Here the biaxial strain in the (111) plane is varied until the volume per atom of Li2S (antifluorite) comes to 16.23 Å³, allowing 0.06 Å³ either way. Each run is a SevenNet-0 calculation in SevenNet. Only the following settings can be run: -2.4, -1.2, 0, +1.2 and +2.4 %.

The first run, at 0 %, gives 15.61 Å³. Here it helps to recall that stretching a crystal usually gives it more volume. The value is currently too low, so the next run uses +2.4 % and gives 16.26 Å³. That counts as a match for the target, and the search is finished after two runs.